**A target effective hole mass among crystals that contain yttrium**

Using PBEsol in Quantum ESPRESSO, we calculate the effective hole mass of 8 crystals that contain yttrium one after the other until one of them comes within 0.080 mₑ of 0.617 mₑ. Earlier calculations provide the band gap of every candidate, as summarized in the following table.

| candidate | structure | band gap (eV) |
|---|---|---|
| Y2Sc2GaN5 | R3m | 0.31 |
| K3LaY2Te6 | C2/m | 1.24 |
| LaYAl2Se6 | R32 | 0.65 |
| Y2Sc4AlGaN8 | P1 | 0.46 |
| YNbO4 | P-4m2 | 1.66 |
| Y2GaInN4 | R3m | 1.02 |
| YGa2N3 | Cm | 1.18 |
| Y2TiPbO6 | R32 | 1.48 |

In crystals that contain yttrium, as earlier results show, the effective hole mass is mostly larger when the band gap is larger. This served as our guide in the search. The first candidate is LaYAl2Se6, and its effective hole mass comes out as 0.288 mₑ. Too low, so we move to a larger band gap. The candidate Y2GaInN4 has 1.02 eV and gives 0.629 mₑ. This crystal is the one the search was after. Finding it took two runs in total.